### Finding the pressure at which Ti (hcp) reaches a target density

Which pressure gives Ti (hcp) a density of 4.705 g/cm³, allowing 0.008 g/cm³? The answer comes from calculations with r2SCAN, run in the unnamed code. Runs can only be done at 0, 1.5, 3 and 4.5 GPa. Nothing in between is available.

We start at 0 GPa and obtain 4.594 g/cm³. So far the result is too low. It is known that pressure raises the density. This points to 3 GPa as the next setting, and it gives 4.708 g/cm³. The search ends at 3 GPa, where the value of 4.708 g/cm³ meets the target of 4.705 g/cm³. An exact value of 4.705 g/cm³ would lie at about 2.92 GPa, by interpolation between runs.